Finding a crystal with a chosen work function among films with (11-20) faces that contain arsenic

Which of these 10 films with (11-20) faces that contain arsenic has a work function of 4.819 eV, within 0.030 eV? The work function is calculated for one candidate at a time with PBEsol in VASP 6.6.1.

Here is the mean nearest-neighbour distance of each candidate, from earlier calculations.

```
candidate           crystal structure                   film  mean nearest-neighbour distance (Å)
AsP(11-20)                        R3m                 16.3 Å                                 2.35
Al2Ga4As3N3(11-20)                  –  8 Å, N at the surface                                 1.97
AlB4As5(11-20)                    R3m                  5.3 Å                                 2.08
Fe2Ni2AsP(11-20)                 R-3m                  3.7 Å                                 2.21
B5SbAs4(11-20)                    R3m                  5.2 Å                                 2.06
NiAs(11-20)                 NiAs type                  7.2 Å                                 2.33
MoAs(11-20)                  P6_3/mmc                  8.3 Å                                 2.42
B3SbAs2(11-20)                   P3m1                  5.2 Å                                 2.07
GaBSbAs(11-20)                    R3m                  5.8 Å                                 2.20
PtAs(11-20)                 NiAs type                  7.8 Å                                 2.48
```

For films with (11-20) faces that contain arsenic, the mean nearest-neighbour distance and the work function have mostly moved in opposite directions in earlier results. So we pick candidates with that in mind.

The first candidate is NiAs(11-20). Its work function comes out at 4.988 eV. That is too high, so next is a crystal with a larger mean nearest-neighbour distance. This is AsP(11-20), at 2.35 Å, and it gives 4.858 eV. Since the result is too high, we turn to MoAs(11-20), which has a larger mean nearest-neighbour distance (2.42 Å). It gives 4.812 eV. That fits the target of 4.819 eV. The crystal is found after three runs.